Search among crystals of two elements for a specified mean nearest-neighbour distance

For a set of 12 crystals of two elements, a candidate with a mean nearest-neighbour distance of 2.1308 Å, within 0.0400 Å, was sought. The calculations were performed with the unnamed plane-wave code and r2SCAN+rVV10, one candidate at a time. Values of the mean atomic mass, available for all candidates beforehand, are collected below.

| candidate | structure | mean atomic mass (u) |
|---|---|---|
| HfO2 | Pnma | 70 |
| BP | P-6m2 | 21 |
| RhW | P4/mmm | 143 |
| BaCl2 | Pnma | 69 |
| AlNi | R-3m | 43 |
| GeS | Pnma | 52 |
| TiSi2 | Cmcm | 35 |
| TiGe | NiAs type | 60 |
| FeBr2 | CdI2 type | 72 |
| VTe2 | P6_3/mmc | 102 |
| BiTe | P-3m1 | 168 |
| Si5C | I-4m2 | 25 |

For crystals of two elements, earlier results indicate that the mean nearest-neighbour distance is mostly larger when the mean atomic mass is higher. This relation was applied in selecting the candidates. The calculation for BiTe, chosen as the first candidate, yielded 3.0954 Å. A crystal with a lower mean atomic mass was required, since the result was too high. For GeS, with 52 u, the calculation yielded 2.4229 Å. This result is too high, so a crystal with a lower mean atomic mass was chosen next: BP, whose mean atomic mass is 21 u. It gave 1.8487 Å. Fitting a straight line to the last two results pointed to a mean atomic mass of about 36 u. Next was TiSi2, with 35 u, the nearest available. Result: 2.4861 Å. According to a linear estimate, the target corresponded to a mean atomic mass of about 27 u. The next candidate was Si5C (25 u), which gave 2.1644 Å. Since this result lies within the tolerance, the search was concluded with this crystal.